Setting the volume per atom of Li2GeO3 (Cmc2_1) by biaxial strain in the (010) plane

The volume per atom of Li2GeO3 (Cmc2_1) depends on the biaxial strain in the (010) plane. Target: 10.62 Å³, tolerance 0.01 Å³. Each run is an r2SCAN calculation in the unnamed plane-wave code. The run grid is fixed at -0.5, 0, +0.5 and +1 %. Points between these settings cannot be run.

Run 1 at 0 % gives 10.56 Å³.

Current result: too low. From physics, stretching a crystal usually gives it more volume. So the search moves to +0.5 %. Result: 10.62 Å³. The target was 10.62 Å³. This result is within the tolerance, so the search stops.